# Tuning the minimum direct gap of ZrHfPb2O6 (P4mm): a search over biaxial strain in the (001) plane

Runs with PBE in Quantum ESPRESSO are used to determine the biaxial strain in the (001) plane at which ZrHfPb2O6 (P4mm) has a minimum direct gap of 2.71 eV, within 0.01 eV. The settings open to calculation are limited to -0.5, 0, +0.5 and +1 %.

The search begins at -0.5 %, which gives 2.74 eV.

A value above the target from the first run, taken at an end of the range, leaves only one direction open. Next in that direction is 0 %, with a result of 2.69 eV.

The search stops here with no setting inside the tolerance. Between the neighbouring settings -0.5 % and 0 % the result passes 2.71 eV, and a straight line through the two results reaches it at roughly -0.20 %. The closest actual result is that of 0 %, 2.69 eV.